At which pressure does the volume per atom of GeBi2Te2S2 (Imm2) come to 30.512 Å³, within 0.200 Å³? This is answered with calculations in the unnamed code, using r2SCAN. The only settings that can be computed are 0, 2, 4 and 6 GPa.

We begin with a run at 2 GPa. This gives 28.939 Å³. The current value is too low. From physics, pressure lowers the volume per atom. The search therefore moves to 0 GPa. This run gives 30.542 Å³. This value is close enough to 30.512 Å³. The search ends after two runs.